Our goal was a minimum direct gap of 1.022 eV, within 0.010 eV, for GaCuSe2 (I-42d). The question was which thickness of a film with (110) faces gave this, and we found out by calculation with PBE in GPAW 26.7.0. We could only run calculations at 4, 6, 8 and 10 Å, so we limited the search to these settings.

As a starting point we chose 10 Å. The result was 0.907 eV. We had started at one end of the range, and the result there was already too low. Because no setting lay further out on that side, the search could only continue in the other direction. The next run used 8 Å and returned 0.995 eV.

Still short of the target, we kept going in the same direction to 4 Å. The result was 1.830 eV. With the target between the results at 4 Å and 8 Å, we chose 6 Å as the next setting. It gave 1.026 eV. That was close enough, and the search ended here.